The goal is a density of states near the Fermi level of 2.520 states/eV per atom, within 0.050 states/eV per atom. There are 12 films that contain scandium to choose from, and each is calculated with PBEsol in Quantum ESPRESSO only when needed. The table below lists the mean nearest-neighbour distance of every candidate, taken from earlier calculations.

```
candidate        crystal structure                     film  mean nearest-neighbour distance (Å)
ScBS3(100)                   I-4m2                    5.1 Å                               2.0671
ScInCu2(110)               Heusler                    6.7 Å                               2.7027
Sc4CdPb(11-20)               P-6m2                   10.0 Å                               2.9536
Sc3Al2Ni3(111)                   –  10 Å, Ni at the surface                               2.5087
LiSc5Al3(10-10)                  –  13 Å, Li at the surface                               2.8374
YSc4N5(110)                 I4/mmm                    6.9 Å                               2.1923
Sc3HfIn2(10-10)                  –   9 Å, Hf at the surface                               2.9103
YSc(001)                         –  10 Å, Sc at the surface                               3.2553
ScVSi2Ge2(010)                Amm2                    5.4 Å                               2.5344
MgScPtSi(10-10)             P6_3mc                    3.7 Å                               2.4514
Sc2Se2O(0001)                    –   7 Å, Se at the surface                               2.3924
ScTaN2(11-20)             P6_3/mmc                    4.6 Å                               2.0213
```

Earlier results for films that contain scandium show that those with a larger mean nearest-neighbour distance mostly have a higher density of states near the Fermi level, and this guides the choice.

1. As a first candidate, ScInCu2(110) gives 0.632 states/eV per atom.
2. Too low. A larger mean nearest-neighbour distance is needed, so YSc(001) (3.2553 Å) is next, giving 2.543 states/eV per atom.

Since the result lies within the tolerance, the search is over and this crystal is the one sought.